Finding the pressure that gives MnHO2 (P2_1/c) the band gap we want

This example shows how to search for the pressure that brings the band gap of MnHO2 (P2_1/c) to 1.18 eV, within 0.02 eV. Each run is an MS2 calculation in GPAW. The crystal structures used here had already been relaxed with r2SCAN, which is a different method. Runs are possible at 0, 4, 8 and 16 GPa, and at no other settings in between or beyond these.

A first run at 0 GPa returns 1.48 eV.

Our first run sat at one end of the range of settings, and the value it gave was too high. The only way forward is towards the other end, so we try 8 GPa next and obtain 1.19 eV.

That falls within the tolerance, and the search is complete.